Sought: one of 15 films with (11-20) faces with a surface energy of 0.49 J/m², within 0.07 J/m². Candidates are calculated one at a time with MACE-MPA-0+D3(BJ) in MACE. The table gives the mean nearest-neighbour distance of every candidate from earlier calculations.

```
candidate	crystal structure	film	mean nearest-neighbour distance (Å)
Li2TaSbO6(11-20)	R-3	5.2 Å	1.9253
Li2NbBiO6(11-20)	R-3	7.8 Å	1.9575
HfC(11-20)	P6_3mc	9.5 Å	2.1463
AlP(11-20)	wurtzite	7.7 Å	2.3149
Al2InP2N(11-20)	P3m1	3.7 Å	2.1160
AlGaInAs3(11-20)	P3m1	6.3 Å	2.4689
MgZnPI(11-20)	P3m1	6.4 Å	2.4007
InP(11-20)	wurtzite	4.2 Å	2.4896
Ga2In3As3P2(11-20)	R3m	8.4 Å	2.4657
Al3Sb2As(11-20)	P3m1	6.4 Å	2.5326
MgBeO2(11-20)	P3m1	7.6 Å	1.6823
AlInAs2(11-20)	P3m1	8.3 Å	2.4971
HgCdSe2(11-20)	P3m1	4.4 Å	2.6130
GaAlN2(11-20)	P3m1	4.8 Å	1.8469
NaBiS2(11-20)	R-3m	4.0 Å	2.5865
```

Earlier results for films with (11-20) faces show that a larger mean nearest-neighbour distance mostly goes with a lower surface energy. This guides the choice of candidates.

Li2NbBiO6(11-20) is calculated first and gives 1.04 J/m². This is too high, so the next candidate has a larger mean nearest-neighbour distance: HfC(11-20), with 2.1463 Å. It gives 2.39 J/m². Contrary to the rule of thumb, the result for HfC(11-20) moved away from the target, which shows that mean nearest-neighbour distance is not all that counts. With the result too high, a candidate with a larger mean nearest-neighbour distance is selected, namely HgCdSe2(11-20) at 2.6130 Å. It yields 0.31 J/m². Drawing a straight line through the two most recent results points to a mean nearest-neighbour distance of roughly 2.5726 Å. Among the candidates left, NaBiS2(11-20) lies closest, at 2.5865 Å, and its calculation returned 0.51 J/m². The result is within the tolerance. This crystal is the one sought, found after four runs.